We want the band gap of WS2 (P6_3/mmc) to be 0.946 eV, within 0.007 eV. The question is which biaxial strain in the (0001) plane gives this. Calculations with LDA in FLEUR MaX-R8.1 answer it. All structures were first relaxed. This was done with r2SCAN+D3(BJ). The allowed settings are -0.75, 0, +0.75 and +1.5 %. We cannot run a calculation at any other setting.

The first run is at +1.5 %. It gives 0.814 eV. The first run used a setting at one end of the range, and its value is too low. Only settings on one side remain. The next run uses 0 %. It gives 0.925 eV.

We moved in the right direction but fell short. We go on to −0.75 %. The result is 0.944 eV. That is within the tolerance, and no further run is needed.

The table below lists all runs described above, in the order in which they were made.

```
strain (%)  band gap (eV)
1.5                 0.814
0                   0.925
−0.75               0.944
```